**Crystals that contain cobalt screened for maximum zone-centre phonon frequency without LO shift**

Goal: find, among 10 crystals that contain cobalt, a crystal whose maximum zone-centre phonon frequency without LO shift is within 7 cm⁻¹ of 354 cm⁻¹. The maximum zone-centre phonon frequency without LO shift of each candidate is calculated separately with PBE in the unnamed code. Earlier calculations already provide the mean nearest-neighbour distance for each candidate. These values are:

| candidate | mean nearest-neighbour distance (Å) |
|---|---|
| Ti2CoSi (F-43m) | 2.607 |
| Al2CoCu (P4/mmm) | 2.505 |
| Li2TiCoO4 (C2/m) | 2.027 |
| Fe3Co2Ni (P-3m1) | 2.457 |
| Ti3Co2NiSi3 (Amm2) | 2.415 |
| Co3IrSi4 (R3) | 2.345 |
| Al4CoCu2Ir (Cmm2) | 2.530 |
| CoNiF4 (Cmmm) | 2.028 |
| Al2CoRu (Heusler) | 2.541 |
| AlCo2W (P4/mmm) | 2.503 |

Earlier results for crystals that contain cobalt show that those with a larger mean nearest-neighbour distance mostly have a lower maximum zone-centre phonon frequency without LO shift. This guides the choice of candidates.

We start with Al2CoRu: 343 cm⁻¹.

Too low. Next is Al2CoCu, whose mean nearest-neighbour distance is smaller at 2.505 Å. Result: 357 cm⁻¹.

This is the crystal the search was looking for.